At what pressure does LuYN2 (P-3m1) reach a density of 9.15 g/cm³, within 0.04 g/cm³? I worked it out with MACE-MPA-0 calculations in MACE. The only settings I can do runs at are 0, 4, 8, 12 and 16 GPa.

At 0 GPa the first calculation gives 8.58 g/cm³. The result so far is too low, and pressure raises the density. That points to 4 GPa, and the run there gave 8.79 g/cm³. From a linear estimate on the last two runs, the target should be at about 10.9 GPa. I went with 12 GPa, the nearest option, and it gives 9.16 g/cm³. Since this is within the tolerance, I ended the search here.